The task is to find the biaxial strain in the (001) plane that brings the density of Ba2Sr2Si5Sn3 (Cm) to 4.487 g/cm³, within 0.006 g/cm³. Each run is a calculation with PBE in CP2K. Only the settings -3, -2, -1 and 0 % can be computed. Values between them are not available.

We begin at -3 %. The result is 4.599 g/cm³. The current value is too high. We recall that stretching a crystal usually lowers its density. This points to -2 % as the next setting, and the calculation gives 4.559 g/cm³. A linear estimate from the last two results points to about -0.2 %. We take the closest setting, 0 %, and obtain 4.484 g/cm³. The target of 4.487 g/cm³ is thus met. The search required three runs.